For 12 films with (101) faces that contain aluminium, the density of states near the Fermi level is calculated successively with r2SCAN in the unnamed code until one is found with a value of 1.10 states/eV per atom, within 0.02 states/eV per atom.

The mean nearest-neighbour distances of the candidates are known from previous calculations and are given below.

```
candidate       crystal structure                     film  mean nearest-neighbour distance (Å)
Th2Al(101)                 I4/mcm                    9.0 Å                               3.0605
Ti5AlSb2(101)              I4/mcm                   11.5 Å                               2.7147
Th4AlGa(101)                    –   9 Å, Ga at the surface                               3.0368
Th4AlIn(101)                    –   9 Å, In at the surface                               3.0942
Al3CuRu2(101)              P4/mmm                   11.4 Å                               2.4975
Al4Ni5Cu(101)              P4/mmm                   11.3 Å                               2.4185
Sc3AlCu2(101)              P4/mmm                   12.3 Å                               2.7213
CrAl(101)                  P4/nmm                   10.6 Å                               2.4220
Ti4AlRu5(101)              P4/mmm                    6.0 Å                               2.4368
Al3Fe4(101)                I4/mmm                    8.7 Å                               2.4706
Ti5Al2Sb8(101)                  –  11 Å, Al at the surface                               2.7689
Zr2Al(101)                 I4/mcm                   12.7 Å                               2.8222
```

Earlier results for films with (101) faces that contain aluminium show that those with a larger mean nearest-neighbour distance mostly have a higher density of states near the Fermi level, and this tendency guides the choice of candidates. For Ti4AlRu5(101), the first candidate, the density of states near the Fermi level is found to be 0.45 states/eV per atom. This result is too low, so a crystal with a larger mean nearest-neighbour distance is taken next: Th4AlGa(101), whose mean nearest-neighbour distance is 3.0368 Å. It gives 1.07 states/eV per atom. A straight line through the last two results places the target at a mean nearest-neighbour distance of about 3.0658 Å. Among the remaining candidates, Th2Al(101) comes nearest, with 3.0605 Å, and gives 1.10 states/eV per atom. With this value the search is complete, as this crystal meets the requirement.